Selecting among crystals that contain zirconium by minimum direct gap

The task is to find, among 11 crystals that contain zirconium, a crystal with a minimum direct gap of 2.768 eV. The tolerance is 0.100 eV. The calculations use vdW-DF-cx in SIESTA, one candidate at a time. We already have the mean nearest-neighbour distance of each candidate from earlier calculations. The values are as follows.

```json
[
  {"candidate": "ZrO2", "structure": "I4_1/amd", "mean nearest-neighbour distance (Å)": 2.073},
  {"candidate": "ZrO2", "structure": "P2_1/c", "mean nearest-neighbour distance (Å)": 2.089},
  {"candidate": "ZrHfO4", "structure": "P2_1/c", "mean nearest-neighbour distance (Å)": 2.087},
  {"candidate": "ZrSnPb2O6", "structure": "Pmm2", "mean nearest-neighbour distance (Å)": 2.153},
  {"candidate": "LiZrAlPd", "structure": "F-43m", "mean nearest-neighbour distance (Å)": 2.744},
  {"candidate": "ZrSiC2", "structure": "R3m", "mean nearest-neighbour distance (Å)": 1.987},
  {"candidate": "PbZrO3", "structure": "Amm2", "mean nearest-neighbour distance (Å)": 2.128},
  {"candidate": "CaZrF6", "structure": "Fm-3m", "mean nearest-neighbour distance (Å)": 2.052},
  {"candidate": "ZrTi2Pb3O9", "structure": "P-3m1", "mean nearest-neighbour distance (Å)": 2.125},
  {"candidate": "Ba3ZrTi2O9", "structure": "Cmmm", "mean nearest-neighbour distance (Å)": 2.157},
  {"candidate": "ZrHfO4", "structure": "P2_1/m", "mean nearest-neighbour distance (Å)": 2.073}
]
```

We use a rule from earlier results for crystals that contain zirconium. In these crystals, the minimum direct gap mostly falls as the mean nearest-neighbour distance rises. So a larger mean nearest-neighbour distance points to a smaller minimum direct gap.

We start with ZrO2 (I4_1/amd). The calculation gives 4.057 eV. The value lies above the target. So the next candidate should have a larger mean nearest-neighbour distance. We take Ba3ZrTi2O9, whose mean nearest-neighbour distance is 2.157 Å. The result is 2.188 eV. By a straight line through the last two results, the target lies near a mean nearest-neighbour distance of 2.131 Å. We take PbZrO3, whose mean nearest-neighbour distance of 2.128 Å is closest among those left. It gives 2.728 eV. This value is close enough to 2.768 eV. The search is complete after three runs.